**Dependence of the uniaxial stress of Sc3In2N5 (R-3m) on strain along [0001] under uniaxial stress, with a search for a set value**

At which strain along [0001] under uniaxial stress the uniaxial stress of Sc3In2N5 (R-3m) reaches 3.44 GPa, within 0.70 GPa, is determined below by a series of PBEsol calculations in VASP. The available runs are restricted to the settings -2, -1, +1 and +2 %.

At −2 %, the first run yields −6.89 GPa.

As the current value is too low and more stretching needs more tensile stress, the search moves to +1 %. The result there is 3.47 GPa.

With this result the target of 3.44 GPa is met within the tolerance, and the search ends.

The setting for exactly 3.44 GPa, interpolated between the runs, is about +0.99 %.